Choosing from films with (11-20) faces that contain carbon on the basis of electron affinity

Which of 10 films with (11-20) faces that contain carbon has an electron affinity of 1.8 eV, within 0.1 eV? The electron affinity is calculated for one candidate at a time with PBEsol in Quantum ESPRESSO 7.5.

Earlier calculations give the band gap of every candidate, as set out in the following table.

| candidate | crystal structure | film | band gap (eV) |
|---|---|---|---|
| Si7C(11-20) | P3m1 | 3.6 Å | 0.74 |
| Cs4CuRhC4(11-20) | P-3m1 | 11.2 Å | 0.91 |
| Y2SeC(11-20) | – | 7 Å, Se at the surface | 0.73 |
| GeSnPbC(11-20) | P3m1 | 4.0 Å | 0.43 |
| ZnSiCS(11-20) | R3m | 8.2 Å | 0.76 |
| SiC3(11-20) | R3m | 5.6 Å | 0.45 |
| SnC(11-20) | wurtzite | 3.5 Å, H-capped | 3.67 |
| Al2CO(11-20) | P-6m2 | 5.2 Å | 1.79 |
| Al2CS(11-20) | P3m1 | 5.2 Å | 0.79 |
| HfSiC2(11-20) | R3m | 6.6 Å | 0.85 |

Among films with (11-20) faces that contain carbon, a larger band gap has mostly gone with a smaller electron affinity in earlier results, and the choice is guided by this. For HfSiC2(11-20), the first candidate, the electron affinity comes out at 3.0 eV. With the result above the target, Al2CO(11-20) follows, having a band gap of 1.79 eV, which is larger. Its result is 3.1 eV. Against expectation, the result for Al2CO(11-20) is further off, and the band gap alone cannot be relied upon. With the result above the target, SnC(11-20) follows, having a band gap of 3.67 eV, which is larger. Its result is 1.8 eV. With the target of 1.8 eV met within the tolerance, the search ends here, after three runs, with this crystal.